Which of these 9 crystals of space group R3m has a minimum direct gap of 1.139 eV, give or take 0.090 eV? We work through them one by one with PBE+rVV10L runs in VASP 6.6.1. The structures used here were relaxed with PBE first. For guidance, the mean atomic mass of each candidate, already known:

```
candidate    mean atomic mass (u)
AlBSbAs                      58.6
GaAgSbCl                     83.7
ZnCdTe2                     108.2
YScGa2N4                     41.2
ScAlGa2N4                    33.4
MgAlInO4                     32.9
SnPb4Te2Se3                 144.0
TiSnPb2O6                    67.7
ScGa2InN4                    44.4
```

In earlier results for crystals of space group R3m, those with a higher mean atomic mass mostly showed a smaller minimum direct gap. So we lean on the mean atomic mass when choosing.

We started with MgAlInO4. Its minimum direct gap comes out at 2.626 eV. Too high, so we chose ZnCdTe2, with a higher mean atomic mass of 108.2 u. It gives 0.577 eV. A straight line through the last two results puts the target at a mean atomic mass of about 87.5 u. Of those left, GaAgSbCl (83.7 u) is closest, and it gives 0.333 eV. Not what the rule of thumb predicted: GaAgSbCl is further off. Mean atomic mass isn't everything here. On to the next. To raise the result, a candidate with a lower mean atomic mass is selected, namely YScGa2N4 (41.2 u). It yields 1.138 eV. This is the crystal we were looking for, found after four runs.